This search determines which of 13 crystals of space group P2/m reaches a volume per atom of 8.9 Å³ within 0.5 Å³. The volume per atom is obtained with PBEsol in VASP, for one candidate per run.

The following table gives the mean atomic mass of every candidate, which is available in advance.

| candidate | mean atomic mass (u) |
|---|---|
| PtSnO4 | 63.0 |
| TaNbC | 95.3 |
| SrFeCuO3 | 42.5 |
| HgSnPb2S4 | 107.7 |
| TaNb7N8 | 59.0 |
| FeRuTe4 | 111.2 |
| TiCr2MoN4 | 38.0 |
| BaCaMg4Sb4 | 76.2 |
| Zr6HfVN8 | 55.6 |
| TiTa2VO8 | 49.1 |
| Sc3AlIn2N6 | 39.6 |
| GaIn3Cu4O8 | 49.8 |
| FeNiPd2 | 81.8 |

Earlier results for crystals of space group P2/m show that those with a higher mean atomic mass mostly have a larger volume per atom. This guides the choice of candidates. Candidate 1: Zr6HfVN8. Calculated volume per atom: 11.4 Å³. The value is too high. SrFeCuO3, with its lower mean atomic mass of 42.5 u, is calculated next and yields 13.7 Å³. The outcome for SrFeCuO3 does not follow the rule of thumb, so mean atomic mass cannot be the only relevant quantity. The search continues with the remaining candidates. To lower the result, TiCr2MoN4 is chosen, whose mean atomic mass is lower (38.0 u). Its value is 9.0 Å³. This crystal is the one sought, and the search ends.